My goal was a volume per atom of 12.74 Å³ for NiSi2 (fluorite), within 0.04 Å³, by adjusting the biaxial strain in the (111) plane. I did the calculations in the unnamed code at the r2SCAN level. I can't choose the setting freely. The runs can be done at -1.5, 0, +1.5 and +3 % and at no other values.

Starting at 0 %, I got a value of 13.00 Å³. The value so far was too high. Since stretching a crystal usually gives it more volume, I knew which side to go to, and the next run at -1.5 % gave 12.75 Å³. That falls within the tolerance, so I did not need further runs. It took two runs in all.